To find the share of Sn replaced by Si at which Sn (diamond) has a lattice parameter a of 6.2788 Å (within 0.0800 Å), I ran a series of PBEsol calculations with VASP. The calculations can only be done at 0, 37.5, 50, 87.5 and 100 %, not at values in between.

A first calculation at 37.5 % comes out at 6.1295 Å.
The result lies below the target, and a second run at 50 % is needed to see which way the value moves. It comes out at 5.9976 Å.
The direction was wrong, so the search turns around to 0 %, where the result is 6.5382 Å.
Since 0 % and 37.5 % are neighbours and their results fall on either side of 6.2788 Å, there is no setting left between them to try. Neither is within the tolerance, so the best we can report is 37.5 % with 6.1295 Å, along with a linear estimate of about 24 % for where the target would be reached.